**Which of the crystals that contain tellurium has the wanted band gap**

Among 11 crystals that contain tellurium, we look for a band gap of 0.489 eV, within 0.090 eV. Calculations with r2SCANh in VASP handle one candidate at a time. The atomic positions and cells come from an earlier relaxation with PBEsol. For every candidate, the mean atomic mass is already known:

| candidate | structure | mean atomic mass (u) |
|---|---|---|
| HgTe | zinc blende | 164.1 |
| Mg8Cd2TeSeS8 | Pm | 44.1 |
| LiAlTe2 | R3m | 72.3 |
| Zn2Pb2TeSe2S | P3m1 | 107.8 |
| Na2Te | antifluorite | 57.9 |
| K5AgTe3 | P-62m | 76.2 |
| CdHg3Te4 | P-43m | 153.1 |
| Zr2TeS3 | R-3m | 67.7 |
| ScAuTeS | Pmm2 | 100.4 |
| Zn2Cd2TeSe2S | P3m1 | 84.1 |
| Mg5Cd2Hg3TeSeS8 | Pm | 70.6 |

Past calculations on crystals that contain tellurium point to a trend. A higher mean atomic mass mostly comes with a smaller band gap. This guides the choice of candidates.

Starting with Mg5Cd2Hg3TeSeS8, we get 1.328 eV. That is too high, so the next candidate should have a higher mean atomic mass. The choice is ScAuTeS, whose mean atomic mass is 100.4 u. It gives 0.756 eV. A straight line through the last two results puts the target at a mean atomic mass of about 114.3 u. Of the candidates left, Zn2Pb2TeSe2S comes nearest, at 107.8 u. It gives 1.177 eV. The guide misleads here. The result for Zn2Pb2TeSe2S moved away from the target, showing that the mean atomic mass is not everything. We keep going. To bring the value down, the next candidate needs a higher mean atomic mass. That is CdHg3Te4, with 153.1 u, which gives 0.436 eV. That result is close enough to the target of 0.489 eV. The search ends with this crystal.